For TaMoS4 (P-6m2), we look for the biaxial strain in the (0001) plane that gives a volume per atom of 19.019 Å³ (within 0.070 Å³). Calculations with PBE+D3(BJ) in GPAW 26.7.0 will tell us. Runs are possible at -1.5, 0, +1.5 and +3 %, and at no other setting.

Our starting point is +1.5 %. There the value is 18.512 Å³. Physics tells us that stretching a crystal usually gives it more volume. The value is too low, so we step to +3 %. The result is 18.998 Å³. That is within the tolerance, so the search ends.